We look for the biaxial strain in the (001) plane that brings the density of states near the Fermi level of AlFeCo2 (Heusler) to 0.378 states/eV per atom, with a tolerance of 0.005 states/eV per atom. The calculations use PBEsol as implemented in the unnamed plane-wave code. The calculations are limited to a fixed set of settings, namely -3, -2, -1 and 0 %.

The first run, at 0 %, gives 0.280 states/eV per atom. With the first run already at an end of the range and its value too low, there was just one direction left to go. Moving that way to -1 % gave 0.285 states/eV per atom.

The last step went the right way but not far enough, so we continue to -3 %. It gives 0.375 states/eV per atom. The result falls within the tolerance, which completes the search in three runs.